Target: a band gap of 3.70 eV for Sr2TiSnO6 (Fm-3m), with a tolerance of 0.01 eV. We vary the pressure and calculate each case with LAK in VASP 6.6.1. Structure relaxation was done first, with PBE, and the values here build on those structures. Any run has to use one of 0, 1.5, 3, 4.5 and 6 GPa. Settings in between are not available.

We start at 0 GPa and get 3.61 eV. The first run used a setting at the end of the range. Its result was too low. Only settings on one side remain. The next run uses 3 GPa. It gives 3.70 eV. The result matches 3.70 eV within the tolerance, which ends the search after two runs.